**Finding the biaxial strain in the (001) plane at which ThCu2Sn2 (P4/nmm) reaches a target volume per atom**

To find the biaxial strain in the (001) plane that gives ThCu2Sn2 (P4/nmm) a volume per atom of 21.083 Å³ (within 0.030 Å³), I ran a series of r2SCAN calculations in the unnamed plane-wave code. Of all the settings one might want, only -2, -1, 0, +1 and +2 % can actually be computed.

I started at +1 %, which gives 20.902 Å³.

The value so far is too low. Since stretching a crystal usually gives it more volume, the next setting to try is +2 %, which gives 21.070 Å³. That counts as a match for the target, and the search is finished after two runs.